# Setting the mean nearest-neighbour distance of BP (zinc blende) by strain along [110] under uniaxial stress

For BP (zinc blende), which strain along [110] under uniaxial stress gives a mean nearest-neighbour distance of 1.950 Å within 0.001 Å? Calculations with PBE in Quantum ESPRESSO answer this. We can run at -3, -2, -1 and 0 % and at no other setting.

We begin at 0 % and get 1.969 Å.

It is known that stretching a crystal usually moves its atoms apart. The value is too high, so −2 % is the next setting. It gives 1.950 Å.

This is within the tolerance. The search ends after two runs.